**Setting the mean nearest-neighbour distance of BeO (wurtzite) by variation of pressure**

For BeO (wurtzite), the pressure is varied until the mean nearest-neighbour distance comes to 1.6104 Å within 0.0020 Å. Method: LDA, program: ABINIT. Runs are possible only at the following settings: 0, 5, 10 and 20 GPa.

The search begins at 0 GPa, which gives 1.6253 Å. Result so far: too high. It is known that pressure usually brings the atoms closer together. Accordingly, 10 GPa was run next and gave 1.6040 Å. The linear estimate is about 7.0 GPa. Nearest setting: 5 GPa. Result: 1.6142 Å. The target of 1.6104 Å is bracketed by the results for 5 GPa and 10 GPa, and these settings are neighbours, but both results are outside the tolerance. The search therefore ends without a setting. The closest result is 1.6142 Å, obtained with 5 GPa. A straight line between the two results gives about 6.9 GPa.

A record of all runs, in chronological order, is given below.

<table>
<tr><th>pressure (GPa)</th><th>mean nearest-neighbour distance (Å)</th></tr>
<tr><td>0</td><td>1.6253</td></tr>
<tr><td>10</td><td>1.6040</td></tr>
<tr><td>5</td><td>1.6142</td></tr>
</table>